Choice of biaxial strain in the (001) plane to reach a specified volume per atom for MgZnCd3Te5 (Cm)

This section determines, by SevenNet-l3i5 calculations in SevenNet, the biaxial strain in the (001) plane that brings the volume per atom of MgZnCd3Te5 (Cm) to 34.89 Å³ with a tolerance of 0.06 Å³. The set of permitted settings is limited to -2, -1, 0, +1 and +2 %, and any run must use one of these.

At 0 %, the starting point, the result is 34.59 Å³.

The value so far is too low. Since stretching a crystal usually gives it more volume, the next setting lies on the side this indicates, and +1 % gives 34.88 Å³. The target is reached to within tolerance, and the search ends.